Calculations with PBEsol in VASP are made one candidate at a time, to find which of 9 crystals of space group P3_221 has a Debye temperature of 374.0 K, within 10.0 K.

Known values of mean atomic mass for all candidates are collected below.

| candidate | mean atomic mass (u) |
|---|---|
| Te | 127.6 |
| SiO2 | 20.0 |
| SiS2 | 30.7 |
| AlAsO4 | 27.7 |
| GeO2 | 34.9 |
| HgTe | 164.1 |
| S | 32.1 |
| AlNO4 | 17.5 |
| Se | 79.0 |

Among crystals of space group P3_221, a higher mean atomic mass has mostly gone together with a lower Debye temperature in earlier results, and that pattern guides the search.

A calculation for GeO2 opens the search and yields 335.4 K. To bring the value up, a crystal with a lower mean atomic mass is chosen: SiO2, at 20.0 u. It gives 540.6 K. By a linear estimate from the last two results, the target lies near a mean atomic mass of 32.1 u. The closest remaining candidate is S, at 32.1 u, which yields 201.8 K. A linear estimate aims at a mean atomic mass of about 26.0 u, and AlAsO4, at 27.7 u, is the nearest candidate remaining. It gives 367.9 K. That matches the target of 374.0 K, so this crystal is the one sought.